For AlGaIn2Sb4 (Pmm2), which share of Sb replaced by As gives a volume per atom of 31.362 Å³, within 0.300 Å³? Each run is a MACE-MPA-0 calculation in MACE. The set of possible settings is fixed. It consists of 0, 25, 62.5, 87.5 and 100 %.

The search begins at 0 %, with a result of 32.838 Å³. The first run used a setting at one end of the range. Its result was too high. Only settings on one side remain. The next run uses 25 % and gives 31.179 Å³. That meets the tolerance, and the search stops after two runs. For exactly 31.362 Å³, interpolation gives about 22.2 %.